Crystals of space group Cmmm screened for a target minimum direct gap

The aim is to identify, among 10 crystals of space group Cmmm, one whose minimum direct gap equals 3.0 eV within 0.1 eV. Each candidate is calculated separately in VASP using HSE06. The following table lists the mean nearest-neighbour distance of the candidates, taken from previous calculations.

```
candidate	mean nearest-neighbour distance (Å)
Zn2PbO4	1.9818
ZrHfTi2O8	1.9816
ZrTi2GeO8	1.9329
Zn2GeO4	1.8869
AlGaIn2N4	2.0809
ZrTi2SiO8	1.8770
YAlIn2N4	2.1975
Sc3GaN4	2.1931
Sc3AlN4	2.1745
Zn2SnO4	1.9648
```

Previous results for crystals of space group Cmmm suggest that the minimum direct gap is mostly smaller when the mean nearest-neighbour distance is larger, and the candidates are chosen accordingly. Calculated first, Zn2PbO4 gives a minimum direct gap of 1.6 eV. This lies below the target. With its smaller mean nearest-neighbour distance of 1.8869 Å, Zn2GeO4 is calculated next and gives 3.1 eV. The result is within the tolerance, and the search ends with this crystal.